Screening crystals of space group F-43m by bulk modulus

Which of 16 crystals of space group F-43m has a bulk modulus of 238.6 GPa, within 10.0 GPa? Bulk modulus is calculated one candidate at a time with SevenNet-0+D3(BJ) in SevenNet. From earlier calculations, the candidates have the following formation energies.

| candidate | formation energy (eV/atom) |
|---|---|
| SrTaSbO6 | -2.449 |
| Ti5SiN8 | -1.449 |
| HfSi5N8 | -1.111 |
| CsRbPtI6 | -1.133 |
| SiCO4 | -1.738 |
| Zn4SiSnO8 | -1.739 |
| SnSiO4 | -2.025 |
| Hf5SiN8 | -1.659 |
| SiGe5N8 | -0.283 |
| TaPbSbO6 | -1.946 |
| MgGa4CdO8 | -1.977 |
| Li6PIO5 | -2.210 |
| BaSrTiSnO6 | -2.802 |
| MgIn4CdO8 | -1.753 |
| BaSrZrTiO6 | -3.285 |
| ZrSi5N8 | -1.053 |

Earlier results for crystals of space group F-43m show that those with a higher formation energy mostly have a higher bulk modulus. This guides the choice. SnSiO4 first: 103.9 GPa. The result is too low, so ZrSi5N8 follows, its formation energy higher at -1.053 eV/atom. Result 307.5 GPa. By a straight line through the last two points, the target lies near -1.382 eV/atom in formation energy. Ti5SiN8 (-1.449 eV/atom) is nearest and gives 243.0 GPa. It is within tolerance, so this is the crystal sought.